### The defect formation energy of gallium vacancies: a targeted screening

Among 11 gallium vacancies, we seek one whose defect formation energy equals 3.847 eV within 0.200 eV, evaluating the candidates one after another with MACE-MPA-0 in MACE. The outward shift of the neighbours of each candidate is known from earlier calculations and is listed in the following table.

```
candidate   crystal structure                                                     defect  mean outward shift of neighbours (Å)
Al2Ga4PN5                P3m1                 Ga vacancy (site 2 of 4), cell of 35 atoms                                 0.152
NbVGa6                   C2/m  Ga vacancy (next to 8 Ga, 3 Nb and 1 V), cell of 23 atoms                                -0.100
Ga2Ag                  P4/mmm                               Ga vacancy, cell of 23 atoms                                -0.086
AlGa4As5                  R3m                 Ga vacancy (site 3 of 4), cell of 29 atoms                                -0.228
AlGa2As2P               I-4m2                               Ga vacancy, cell of 29 atoms                                -0.212
Al5GaN6                  P3m1                               Ga vacancy, cell of 47 atoms                                 0.153
GaInTe2                     –          Ga vacancy (site 2 of 2), sheet, cell of 35 atoms                                -0.599
GaInBiAs                  R3m                               Ga vacancy, cell of 27 atoms                                -0.309
Ga2SbP                    R3m        Ga vacancy (next to 1 P and 3 Sb), cell of 31 atoms                                -0.351
Ga3In2As4P                R3m                 Ga vacancy (site 1 of 3), cell of 29 atoms                                -0.204
GaInCuO4                  R3m                               Ga vacancy, cell of 27 atoms                                 0.198
```

The choice of candidates was guided by earlier results for gallium vacancies, in which a larger outward shift of the neighbours mostly came with a higher defect formation energy.

Starting with the Ga vacancy in AlGa2As2P, the calculated defect formation energy is 2.945 eV.

The value falls short of the target, so the next candidate has a larger outward shift of the neighbours. This is the Ga vacancy in NbVGa6, with -0.100 Å, and it gives 0.945 eV.

Against the rule of thumb, the step to the Ga vacancy in NbVGa6 moved the result away from the target. The outward shift of the neighbours is therefore not all that matters, and we carry on. Since the result lies below the target, we turn to a crystal with a larger outward shift of the neighbours, namely the Ga vacancy in GaInCuO4 (0.198 Å), which yields 4.715 eV.

Following a linear estimate of about 0.129 Å for the outward shift of the neighbours, we choose the Ga vacancy in Al2Ga4PN5, the closest remaining candidate at 0.152 Å, and obtain 3.804 eV.

This is the crystal that was sought, and the search ends here.